The target is a band gap of 1.673 eV, within 0.070 eV. The candidates are 11 crystals that contain sulfur. Each is calculated in turn with PBEsol in VASP. The formation energies below are taken from earlier calculations, one per candidate.

```json
[
  {"candidate": "Ge6TeSe2S3", "structure": "P1", "formation energy (eV/atom)": -0.2114},
  {"candidate": "Cd8TeSe4S3", "structure": "P3m1", "formation energy (eV/atom)": -0.5472},
  {"candidate": "Cd4Se3S", "structure": "P4/mmm", "formation energy (eV/atom)": -0.4747},
  {"candidate": "CaAl2S4", "structure": "spinel", "formation energy (eV/atom)": -1.2946},
  {"candidate": "TaInSeS", "structure": "Pmm2", "formation energy (eV/atom)": -0.7940},
  {"candidate": "HfPtTe2S2", "structure": "Cm", "formation energy (eV/atom)": -0.7451},
  {"candidate": "ScAg2BiS4", "structure": "P2/m", "formation energy (eV/atom)": -0.7141},
  {"candidate": "LiInS2", "structure": "R3m", "formation energy (eV/atom)": -0.8940},
  {"candidate": "Sc2S3", "structure": "C2/m", "formation energy (eV/atom)": -1.9691},
  {"candidate": "Mg3Cd4HgSe4S4", "structure": "P3m1", "formation energy (eV/atom)": -0.7954},
  {"candidate": "MgZnCd2S4", "structure": "R3m", "formation energy (eV/atom)": -0.8464}
]
```

Among crystals that contain sulfur, a higher formation energy mostly goes with a smaller band gap. Earlier results show this. We use it to pick the next candidate.

We start with ScAg2BiS4. The result is 0.562 eV. This is too low. So a crystal with a lower formation energy comes next. That is LiInS2, with a formation energy of -0.8940 eV/atom. It gives 1.662 eV. 1.662 eV is close enough to 1.673 eV. So LiInS2 is the answer, found after two runs.